Question: which of 14 crystals that contain selenium has a minimum direct gap of 0.409 eV, within 0.100 eV? The minimum direct gap is calculated with HSE06 in VASP 6.6.1, one candidate at a time. Structures come from an earlier relaxation with PBEsol. The table gives the known mean atomic mass for every candidate.

| candidate | mean atomic mass (u) |
|---|---|
| Zn5SeS4 (I-4m2) | 53.4 |
| RbHfCu3Se4 (P-43m) | 85.6 |
| MgHg2SeS2 (P3m1) | 94.8 |
| Mg5HgTe4Se2 (P3m1) | 82.5 |
| GaInCu2Se4 (I-4) | 78.4 |
| Cd4Se3S (Cm) | 89.8 |
| LiAgSe (half-Heusler) | 64.6 |
| Rb4HfSe4 (P-43m) | 92.9 |
| MgPbTeSe (R3m) | 109.5 |
| SnPb4Se5 (I4/mmm) | 134.2 |
| Pb3SeS2 (P2/m) | 127.4 |
| MgHg2Te2Se (Imm2) | 126.6 |
| MgSnSeS (R3m) | 63.5 |
| ZnSe (zinc blende) | 72.2 |

For crystals that contain selenium, earlier results suggest that the minimum direct gap is mostly smaller where the mean atomic mass is higher, so the choice follows the mean atomic mass. The first candidate, Pb3SeS2, gives 0.653 eV. This is too high. The next candidate should have a higher mean atomic mass. SnPb4Se5, at 134.2 u, gives 0.381 eV. The result meets the target of 0.409 eV, which ends the search with this crystal.